On the strain along [001] under uniaxial stress required for a given volume per atom of WN2 (Fd-3m)

For WN2 (Fd-3m), the strain along [001] under uniaxial stress is sought at which the volume per atom comes to 25.864 Å³, within 0.006 Å³. Each run is a calculation with PET-MAD-S 1.6 in UPET. The set of settings at which calculations were possible is limited to 0, +1.5, +3 and +4.5 %.

Calculated at +4.5 %, the value is 25.890 Å³.

At this stage the result is too high. It is known that stretching a crystal usually gives it more volume, and the search therefore moves to +1.5 %. This setting gives 25.823 Å³.

Drawing a straight line through the two most recent results suggests about +3.3 %. The run is therefore made at +3 %, the nearest available setting, and yields 25.860 Å³.

Since this agrees with the target of 25.864 Å³ to within the tolerance, the search concludes after three runs.